## The volume per atom of Rb5PI2 (P4/mmm) as a function of pressure

The aim is to find the pressure that brings the volume per atom of Rb5PI2 (P4/mmm) to 53.79 Å³, to within 0.70 Å³. Calculations use PBE+D3(BJ) in GPAW. Runs can only be done at 0, 0.5, 1 and 2 GPa.

We start at 0 GPa and obtain 55.07 Å³. The value so far is too high. Since pressure lowers the volume per atom, the next run uses 0.5 GPa, which gives 51.54 Å³. Since 53.79 Å³ falls between the results for the neighbouring settings 0 GPa and 0.5 GPa, and neither is within the tolerance, the search stops here. The nearer result is that of 0 GPa, 55.07 Å³. A straight line between the two reaches the target at roughly 0.18 GPa.